## The density of crystals that contain tungsten and a search for a set value

Among 10 crystals that contain tungsten, we search for a density of 10.32 g/cm³, with a tolerance of 0.20 g/cm³. The density is calculated for one candidate after another, with PET-OMat-S in UPET. We already know the mean atomic mass for all candidates. The table shows these values.

| candidate | structure | mean atomic mass (u) |
|---|---|---|
| WMoN | Imma | 97.9 |
| W2MoSi4Ge2 | C2 | 80.1 |
| Ta2WC3 | P-3m1 | 97.0 |
| NbW4MoC6 | P-6m2 | 83.0 |
| W3Mo5 | Cmm2 | 128.9 |
| NbWMo2Si2C2 | P3m1 | 68.6 |
| NbCrWSi6 | I4mm | 55.3 |
| Ru6WMo | P-6m2 | 110.8 |
| AlWAs | I4mm | 95.2 |
| W2Mo | C2/m | 154.5 |

Earlier results for crystals that contain tungsten show a trend. Those with a higher mean atomic mass mostly have a higher density. I used this to choose the next candidate.

First we calculate W2MoSi4Ge2. It gives 9.38 g/cm³. The result is below the target. The next candidate should have a higher mean atomic mass. We choose AlWAs, at 95.2 u. It gives 10.32 g/cm³. It meets the target within the tolerance. The search needed two runs to find this crystal.